**A worked example: thickness of a film with (11-20) faces and the minimum direct gap of CdSiN2 (R3m)**

Our question: at what thickness of a film with (11-20) faces does the minimum direct gap of CdSiN2 (R3m) reach 0.92 eV, within 0.03 eV? We answer it with PBEsol calculations in VASP. Keep in mind that we cannot pick any setting we like. Runs exist for 4.7, 6.3, 7.8 and 9.4 Å and nothing else.

We start at 6.3 Å. The result is 0.79 eV. The result lies below the target. One run gives no direction, so we test 7.8 Å. That gives 0.58 eV. That moved us away from the target. We turn around and try 4.7 Å. The result is 0.93 eV. This is close enough to the target of 0.92 eV. We stop here.